# Finding the biaxial strain in the (0001) plane at which PtGeSb2Te5 (P3m1) reaches a target density of states near the Fermi level

At what biaxial strain in the (0001) plane is the density of states near the Fermi level of PtGeSb2Te5 (P3m1) 0.725 states/eV per atom, to within 0.009 states/eV per atom? We find out with LDA calculations in PySCF. These calculations use structures relaxed earlier with rev-vdW-DF2. Runs are possible only at -1.5, -0.75, 0, +0.75 and +1.5 %.

At 0 %, the first result is 0.628 states/eV per atom. That is too low. One run does not show which way to go, so a second run follows at -1.5 %. It gives 0.558 states/eV per atom. A straight line through the last two runs reaches the target near +2.08 %. The nearest available setting is +1.5 %, which gives 0.729 states/eV per atom. That is within the tolerance. The search ends after three runs.

Here are the runs, listed in the order in which they were carried out.

| strain (%) | DOS within 0.2 eV of the Fermi level (states/eV per atom) |
|---|---|
| 0 | 0.628 |
| -1.5 | 0.558 |
| 1.5 | 0.729 |